Searching films that contain nitrogen for a given ionisation energy

The workflow calculates the ionisation energy of 12 films that contain nitrogen, one at a time. It stops when a result lies within 0.10 eV of 5.05 eV. The calculations use HSE06 in VASP 6.6.1. Before these calculations, the structures had been relaxed with PBEsol. Earlier calculations give the band gap for every candidate. They are listed below.

```
candidate            crystal structure                     film  band gap (eV)
YAl2InN4(11-20)                    R3m                    7.8 Å          1.748
GaN(110)                             –   8 Å, Ga at the surface          0.242
YScN2(110)                      P4/mmm                    7.0 Å          1.103
Ge3N4(0001)                     P6_3/m                    7.7 Å          1.977
Zn7Al7P5S7N2(11-20)                  –   13 Å, N at the surface          2.762
Li2SnN2(11-20)                   P-3m1                    6.5 Å          1.877
ZnGeN2(010)                     Pna2_1                   16.0 Å          2.950
Sc3In2N5(001)                        –  11 Å, In at the surface          1.103
Al6AsP4N(100)                        –    8 Å, N at the surface          2.100
Sc2AlGaN4(110)                  P4/mmm                   10.8 Å          1.532
ScAlN2(10-10)                     R-3m                    4.4 Å          1.091
Ga4AsPN2(11-20)                      –    7 Å, P at the surface          1.349
```

Among films that contain nitrogen, a larger band gap mostly goes with a higher ionisation energy. The search uses this to choose the next candidate.

1. The search begins with Zn7Al7P5S7N2(11-20), which gives an ionisation energy of 5.93 eV.
2. The target is lower than this result. The next choice is Al6AsP4N(100), whose band gap is smaller, at 2.100 eV. It gives 5.77 eV.
3. The result lies above the target. The search moves to a smaller band gap. The next candidate is Sc2AlGaN4(110), with 1.532 eV. It yields 4.39 eV.
4. The last two results define a straight line in band gap. This line meets the target near 1.804 eV. YAl2InN4(11-20) is nearest to that, at 1.748 eV, and gives 4.54 eV.
5. The value is too low. Ge3N4(0001) is calculated next, because its band gap of 1.977 eV is larger. The result is 6.77 eV.
6. Fitting a straight line to the last two results gives a band gap of about 1.800 eV. Of the candidates left, Li2SnN2(11-20) is closest, with 1.877 eV. It yields 5.08 eV.

The sought crystal has been found. No further candidates are checked.